# Finding the strain along [110] under uniaxial stress that gives CaF2 (fluorite) a chosen transverse strain

The strain along [110] under uniaxial stress is varied until the transverse strain of CaF2 (fluorite), calculated with PBEsol in the unnamed code, lies within 0.1 % of 0.3 %. The choice is limited to -2, -1, +1 and +2 %, since runs are possible only there.

A first run at +2 % yields -0.6 %. The value so far is too low. Since a crystal that is stretched in one direction usually shrinks across it, the next setting is +1 %, which gives -0.3 %. By a straight line through the last two points the target lies at about -1.0 %. The run at -1 %, nearest to it, gives 0.3 %. The search therefore ends, since the result is within the tolerance.